Goal: among 11 crystals that contain aluminium, one with a band gap of 2.4 eV, within 0.2 eV. The band gap is calculated per candidate with HSE03 in VASP. All structures had been relaxed beforehand with PBE.

Below, the candidates are listed with their known mean atomic mass.

```
candidate  structure  mean atomic mass (u)
Al2TlP3        I-4m2                    59
ScAlO3           R3c                    24
AlB3Sb2P2       Amm2                    46
Y2ScAlO6          R3                    35
Al2GaBP4          Pm                    32
Al2SbP          P3m1                    52
AlAsO4        P3_121                    28
Al3SbAs2        P3m1                    59
ScAlO3           R-3                    24
AlP         wurtzite                    29
AlGa5N6         P31m                    38
```

Earlier results for crystals that contain aluminium show that those with a higher mean atomic mass mostly have a smaller band gap. This guides the choice of the next candidate.

We start with AlB3Sb2P2 and obtain a band gap of 0.0 eV.

The result falls short of the target. We pick a crystal with a lower mean atomic mass, Al2GaBP4 at 32 u, and obtain 1.4 eV.

The value is too low. AlAsO4, with a lower mean atomic mass of 28 u, comes next and gives 5.4 eV.

The last two results, joined by a straight line, point to a mean atomic mass near 31 u. Running AlP, whose mean atomic mass of 29 u is the nearest among those left, gives 2.5 eV.

The result matches the target of 2.4 eV, so this is the crystal sought. The search ends after four runs.